Our question concerns Si5Ge6Sn (Pm): which share of Ge replaced by C yields a shear modulus of 160 GPa within 6 GPa? We proceed by running PET-MAD-S 1.6 calculations in UPET. Calculations are available only at 0, 16.7, 50, 83.3 and 100 %, so the answer has to be one of these settings.

We begin at 83.3 % and obtain 125 GPa. We are below the target, but one result is not enough to fix the direction. A run at 16.7 % gives 48 GPa. We moved away from the target, so we reverse and run at 100 %. The result is 158 GPa. Since this is within the tolerance of the target value, the search is complete after three runs.

The runs described above are listed below in the order in which they were carried out.

```
share replaced (%)	shear modulus (GPa)
83.3	125
16.7	48
100	158
```